The question is what biaxial strain in the (001) plane brings the maximum zone-centre phonon frequency without LO shift of AgI (zinc blende) to 99.5 cm⁻¹, give or take 0.5 cm⁻¹. It is settled by PBE calculations in the unnamed plane-wave code. Runs are possible only at -3, -1.5, 0, +1.5 and +3 %.

The search begins at 0 %, which gives 89.8 cm⁻¹. That is too low, and one run does not show which way to go. A second run at -3 % gives 99.2 cm⁻¹. This is close enough, and the search ends.